The task is to find the share of Cu replaced by Zn that gives CaCu5 (P6/mmm) a density of 6.06 g/cm³. The result may differ from the target by 0.04 g/cm³. Each run uses PBEsol in VASP. The only settings that can be computed are 0, 20, 60, 80 and 100 %.

A first calculation at 80 % yields 6.20 g/cm³.
This is too high. With one run, the right direction is unknown. The second run uses 60 %. Its result is 6.34 g/cm³.
The value moved away from the target. We therefore try 100 %, in the opposite direction. This gives 6.04 g/cm³.
The result lies within the tolerance. The search took three runs in total.
If we interpolate between the runs, exactly 6.06 g/cm³ corresponds to about 97.5 %.